Among 13 sheets that contain tellurium, I searched for one whose electron affinity is 4.12 eV to within 0.03 eV. Each candidate was calculated separately with PBE+D3 in GPAW 26.7.0. The crystal structures were relaxed beforehand with PBE+D3(BJ). I start from the band gap of the candidates, which earlier calculations have already determined. The values are listed below.

```
candidate            form  band gap (eV)
Bi2Sb2Te5Se  single layer          0.812
CuTe2Cl      single layer          0.689
BiSb3Te6         2 layers          0.418
InTe             2 layers          0.975
BiSbTe3          3 layers          0.391
In2Te5           2 layers          0.886
Li2TeO3      single layer          3.935
BiSb3Te5Se   single layer          0.673
As2Te3           3 layers          0.477
BiSbTeSe2    single layer          0.958
Sb4Te3Se3    single layer          0.375
Bi3SbTe6     single layer          0.993
Sb2Te3           3 layers          0.268
```

I guide the choice by a trend seen in earlier results for sheets that contain tellurium: those with a larger band gap mostly have a smaller electron affinity. My first calculation was for BiSb3Te6. It gave 4.31 eV. Since the value exceeds the target, I took BiSb3Te5Se, whose band gap is larger at 0.673 eV. The result was 4.29 eV. The result is above the target. Next came Bi2Sb2Te5Se, with a larger band gap of 0.812 eV, which gave 4.14 eV. This crystal is the one I was looking for.